# Biaxial strain in the (100) plane needed for ZnGeSeC (I2_12_12_1) to reach a target density

For ZnGeSeC (I2_12_12_1), the biaxial strain in the (100) plane was sought at which the density equalled 5.55 g/cm³ to within 0.01 g/cm³. All runs used PBEsol in GPAW. The available runs covered 0, +1.5, +3 and +4.5 %, and nothing in between or beyond.

Run one was done at +1.5 % and gave 5.65 g/cm³. It was known that stretching a crystal usually lowers its density. As the current value was too high, the search moved to +3 %, which gave 5.58 g/cm³. The last step went the right way but not far enough, so the next run was at +4.5 %. It gave 5.53 g/cm³. Between the neighbouring settings +3 % and +4.5 % the result crossed 5.55 g/cm³, but no available setting came within the tolerance. The best result was 5.53 g/cm³, from +4.5 %. A linear estimate placed the crossing near +3.9 %.